# Finding the pressure at which In6SbAs2P3 (P-4m2) reaches a set mean nearest-neighbour distance

For In6SbAs2P3 (P-4m2), the mean nearest-neighbour distance depends on the pressure. Runs with GFN1-xTB in tblite 0.8.0 find the pressure that gives 2.532 Å, within 0.004 Å. The available settings are 0, 2, 4, 6 and 8 GPa. No other setting can be run.

The search starts at 4 GPa. The result is 2.562 Å. The value is too high. We know that pressure usually brings the atoms closer together. So we move to 8 GPa. The result is 2.524 Å.

The target falls between the runs at 4 GPa and 8 GPa. The run at 6 GPa lies between them. It gives 2.542 Å. No setting meets the tolerance. The neighbouring settings 6 GPa and 8 GPa give results on either side of 2.532 Å. Neither is close enough. The closest is 8 GPa, with 2.524 Å. A straight line between the two results reaches 2.532 Å at about 7.1 GPa.